In this example, the question is at which biaxial strain in the (0001) plane the volume per atom of SiGe9 (R3m) reaches 21.3 Å³, within 0.1 Å³. To answer it, we run calculations with PET-OMAD-S in UPET. Before you choose, check which settings are available. The calculations exist only for -3.6, -2.4, -1.2 and 0 %.

Our first try is at 0 %, and it gives 22.5 Å³.

So far the value is too high. Since stretching a crystal usually gives it more volume, the next setting should lie on the side this points to, so we try -2.4 %. It gives 21.7 Å³.

From the last two runs, a linear estimate puts the target at roughly -3.6 %. We take -3.6 %, the nearest available setting, and obtain 21.3 Å³.

This result is close enough to the target of 21.3 Å³, and the search stops here after three runs.